Objective: the biaxial strain in the (0001) plane at which SiGe3 (P3m1) has a volume per atom of 22.7 Å³, to within 0.1 Å³. Method: PBE as implemented in CP2K 2026.2. Calculations are available only at the following settings: -2.25, -1.5, -0.75 and 0 %.

Starting at -1.5 %, the calculation returns 22.4 Å³. It is known that stretching a crystal usually gives it more volume. As the value so far is too low, the search moves to -0.75 %, which gives 22.7 Å³. The target of 22.7 Å³ is thus reached within tolerance after two runs.